## Picking a candidate from crystals that contain tin with a given minimum direct gap

The question is which of 15 crystals that contain tin has a minimum direct gap of 2.245 eV, within 0.100 eV. The minimum direct gap is calculated with HSE06@PBE in GPAW 26.7.0, one candidate at a time. The crystal structures were relaxed beforehand with PBEsol, not with the method used for these values. For each candidate the mean atomic mass is already available:

```
candidate            structure  mean atomic mass (u)
CsSnCl3       cubic perovskite                  71.6
Si3SnC4                   Amm2                  31.4
MgCdSn2P4                  I-4                  62.3
Si3Ge2SnN8                C2/m                  32.9
Zr2GeSnO8                 Pmm2                  41.8
Zn4Si2GeSnN8                P1                  38.8
Hf2GeSnO8                 C2/m                  56.4
CdSnO3                     R3c                  55.8
Sn4TeS7                    R3m                  68.9
GeSnTeSe                   R3m                  99.5
Cd4SiSnO8                  I-4                  51.7
ZnSnN2                  Pna2_1                  53.0
Cs2CdSnCl6              P4/mmm                  71.0
KYSn2O6                 P4/mmm                  46.1
In2SnO5                   Pnma                  53.5
```

Looking at earlier results for crystals that contain tin, the ones with a higher mean atomic mass mostly show a smaller minimum direct gap, so the mean atomic mass serves as a guide in the choice.

I started with CsSnCl3, which gives 1.323 eV. The result is below the target, so I moved to a crystal with a lower mean atomic mass, namely CdSnO3 (55.8 u). That gives 2.336 eV. So this crystal is the one, found after two runs.